Sequential HSE06@PBE calculations in GPAW are used to identify, among 13 crystals of space group I-4 that contain sulfur, a crystal with a minimum direct gap of 3.82 eV within 0.20 eV. Input structures were relaxed with PBEsol in a separate step.

The following table lists the known mean atomic mass of each candidate.

```
candidate  mean atomic mass (u)
LiLaW2S8                   64.2
ZnAgPS4                    47.5
InPS4                      45.7
BeSO4                      17.5
Ga2HgS4                    66.9
ZnIn2S4                    60.5
YPS4                       41.4
MgSO4                      20.1
In2CdS4                    67.2
MgAg2SiS4                  49.5
SiGeS4                     38.2
InCdSbS4                   68.2
ZnAg2SnS4                  66.0
```

For crystals of space group I-4 that contain sulfur, a smaller minimum direct gap is mostly found together with a higher mean atomic mass, according to earlier results. Candidates are chosen accordingly. The first candidate, MgSO4, gives a minimum direct gap of 7.45 eV. This is above the target, so the next candidate has a higher mean atomic mass: ZnAgPS4, with a mean atomic mass of 47.5 u. It gives 3.62 eV. As this result lies within tolerance of the target value, this crystal is the one sought.